## Adjusting the pressure to reach a required maximum zone-centre phonon frequency without LO shift of ZnCdTe2 (R3m)

For ZnCdTe2 (R3m), the pressure is sought at which the maximum zone-centre phonon frequency without LO shift comes to 170.3 cm⁻¹ (within 0.6 cm⁻¹). Calculations with PET-OMat-S in UPET were used for this. Calculations can be carried out at 0, 0.5, 1 and 2 GPa only.

The first run, at 0 GPa, gives 164.0 cm⁻¹. The first run was made at an extreme of the available settings, and its result was too low. Only settings on one side therefore remain, so 0.5 GPa was tried next. This gave 167.4 cm⁻¹. A straight line through the last two runs reaches the target at about 0.93 GPa. The nearest available setting is 1 GPa, which gives 170.7 cm⁻¹. This falls within the tolerance, so the search is complete after three runs.